**Target mean nearest-neighbour distance for AlRu (CsCl type): search over pressure**

For AlRu (CsCl type), the pressure is varied until the mean nearest-neighbour distance comes to 2.5539 Å within 0.0020 Å. Runs use Quantum ESPRESSO 7.5 with PBEsol. Only the settings 0, 3, 6 and 12 GPa are available for runs.

The search starts at 0 GPa with a result of 2.5768 Å. So far the value is too high. Given that pressure usually brings the atoms closer together, 3 GPa is run next and produces 2.5654 Å. The linear estimate from the last two runs is about 6.0 GPa. The next run uses the nearest available setting, 6 GPa, and gives 2.5549 Å. This is within the tolerance, so the search ends.